The question here is which biaxial strain in the (100) plane brings the volume per atom of InCuSe2 (I-42d) to 25.476 Å³ within 0.020 Å³, and we address it with PET-OMat-S in UPET 0.3.1. Because the runs could be performed only at 0, +0.8, +1.6 and +2.4 %, the search for the wanted value is restricted to these settings.

The search opens with a run at 0 %, which gives 25.361 Å³. The value so far was too low. Because stretching a crystal usually gives it more volume, the next run used +0.8 %, which gave 25.489 Å³. This lies within the tolerance, so the search ends here. By interpolation between the runs, the setting for exactly 25.476 Å³ is about +0.719 %.